This search looks for a crystal with a mean nearest-neighbour distance of 1.9190 Å, within 0.0100 Å, among 11 crystals of space group P2_1/c that contain oxygen. Each candidate in turn gets a PBE calculation in CP2K.

Below, each candidate appears with its known mean atomic mass.

| candidate | mean atomic mass (u) |
|---|---|
| CaLa2HfO6 | 59.2 |
| WTeO6 | 50.9 |
| CaLa2TiO6 | 46.2 |
| Sn2O3 | 57.1 |
| CaLa2ZrO6 | 50.5 |
| SiAs2O7 | 29.0 |
| TiIrO4 | 50.7 |
| Ca2ScVO6 | 27.2 |
| TiO2 | 26.6 |
| HfTiO4 | 48.4 |
| ZrO2 | 41.1 |

For crystals of space group P2_1/c that contain oxygen, earlier results indicate that the mean atomic mass and the mean nearest-neighbour distance mostly rise together. The search therefore picks candidates by their mean atomic mass.

First, we calculate TiIrO4 and obtain 1.9960 Å. This is too high, so the next candidate has a lower mean atomic mass: ZrO2, at 41.1 u. It gives 2.0939 Å. Contrary to the rule of thumb, ZrO2 lands further from the target, which shows that the mean atomic mass is not the only factor. We continue. Since the value is too high, the next choice is TiO2, with a lower mean atomic mass of 26.6 u. The calculation returns 1.9126 Å. The search therefore ends with this crystal as the one sought.